Which of 9 crystals of space group I-4m2 that contain oxygen has a net spin moment per atom of 0.448 μB, within 0.030 μB? Each candidate is calculated in turn. The calculations use PBE in CP2K 2026.2. The table below shows the density of states near the Fermi level for each candidate. These values come from earlier calculations.

| candidate | DOS within 0.2 eV of the Fermi level (states/eV per atom) |
|---|---|
| TiNbO4 | 0.562 |
| CdCo2O3 | 0.490 |
| NbMnO4 | 0.240 |
| CdCu2O3 | 0.018 |
| VWO4 | 0.477 |
| TiTaO4 | 0.688 |
| Li2MnFeO4 | 0.335 |
| HfVO4 | 0.582 |
| TiVO4 | 0.538 |

Earlier results cover crystals of space group I-4m2 that contain oxygen. In them, a smaller net spin moment per atom usually accompanies a higher density of states near the Fermi level. That trend guides which candidate comes next.

The first candidate is TiTaO4. Its net spin moment per atom comes out at 0.134 μB. The value falls short. A lower density of states near the Fermi level should help. TiVO4 has 0.538 states/eV per atom and gives 0.166 μB. Too low. The next pick is VWO4, whose density of states near the Fermi level is lower, at 0.477 states/eV per atom. The result is 0.430 μB. That is the crystal looked for. No further candidates are needed.